## Locating the biaxial strain in the (001) plane that gives Si2GeSnO8 (P1) a chosen density

This brief seeks the biaxial strain in the (001) plane that brings the density of Si2GeSnO8 (P1) to 3.225 g/cm³ within 0.010 g/cm³, using PBEsol in VASP 6.6.1. Calculations are restricted to -2.4, -1.2, 0, +1.2 and +2.4 %, with no values in between.

At +1.2 %, the first result is 3.291 g/cm³. So far the value is too high. It is known that stretching a crystal usually lowers its density. Accordingly, +2.4 % is tried next and gives 3.221 g/cm³. The result is close enough to the target, and no further runs are needed. Interpolation between the runs puts exactly 3.225 g/cm³ at about +2.33 %.